Goal: among 12 crystals of space group Cm, one with a Debye temperature of 165.0 K, within 10.0 K. I run PET-OMAD-S in UPET on the candidates one after the other. The table below gives the mean atomic mass of each candidate, which I already had.

| candidate | mean atomic mass (u) |
|---|---|
| Y2AlGa3N6 | 42 |
| AlGa2InAs2N2 | 57 |
| Sc4AlInN6 | 34 |
| AlGaIn2As4 | 78 |
| Ca2Mg3CdSb4 | 75 |
| Ga2In4As3N3 | 72 |
| Ge7Sn3C2 | 74 |
| GaIn4BSb6 | 106 |
| MgCd6Te6Se | 110 |
| Ga3In3Sb2AsP3 | 80 |
| Al2InSbP2 | 59 |
| Cd4SeS3 | 78 |

Earlier results for crystals of space group Cm show that those with a higher mean atomic mass mostly have a lower Debye temperature. I use this to choose the next candidate.

1. First run: AlGaIn2As4, with a Debye temperature of 269.0 K.
2. The result is above the target, so I picked Ga3In3Sb2AsP3, with a higher mean atomic mass of 80 u. Result: 262.8 K.
3. Too high. I moved to GaIn4BSb6, whose mean atomic mass is higher (106 u), and got 203.3 K.
4. Above target. Next candidate: MgCd6Te6Se, mean atomic mass 110 u, which is higher. It gives 160.3 K.

Close enough to 165.0 K. This is the one.